To determine the biaxial strain in the (001) plane at which AlGa2In2N5 (Imm2) attains a density of 6.162 g/cm³, within 0.007 g/cm³, a series of PBEsol calculations was carried out in VASP. Only the settings -1, 0, +1 and +2 % can be examined, as the runs are restricted to these values.

The search begins at 0 %, where the value is 6.111 g/cm³.

Because stretching a crystal usually lowers its density, a result that is too low points to the side of the range where −1 % lies, and the run at that setting gave 6.164 g/cm³. This is close enough to the target of 6.162 g/cm³, and the search ended after two runs.